Out of 13 crystals of space group P-4m2 that contain antimony, I looked for one with a volume per atom of 33.81 Å³, within 0.40 Å³. Each candidate was calculated in turn using PBEsol in GPAW. The mean atomic mass of each candidate is already known and is listed in the table below.

```
candidate      mean atomic mass (u)
GaIn7Sb8                     115.47
AlGa3Sb4                      90.40
AlGaIn2Sb2As2                 89.96
BiSbO4                        65.79
In4Sb3N                      104.82
GaInSb2                      107.02
Ga2SbAs                       84.03
GaBSb2                        81.01
K2AgBiSb2                    106.43
AlTlSb2                      118.72
Al2GaIn3Sb6                   99.89
InBSb2                        92.29
In4SbAsP2                     89.74
```

The choice of candidates was guided by earlier results for crystals of space group P-4m2 that contain antimony, in which a higher mean atomic mass is mostly accompanied by a larger volume per atom.

I began with K2AgBiSb2, which gives 32.81 Å³. Since the result is too low, I moved to GaInSb2, whose mean atomic mass is higher at 107.02 u, and this gives 31.34 Å³. The result for GaInSb2 moved away from the target, against the rule of thumb, so the mean atomic mass is clearly not all that matters. The search continues below. Since the result is too low, I moved to GaIn7Sb8, whose mean atomic mass is higher at 115.47 u, and this gives 33.55 Å³. This is close enough to 33.81 Å³ to meet the tolerance, so this crystal is the one that was wanted.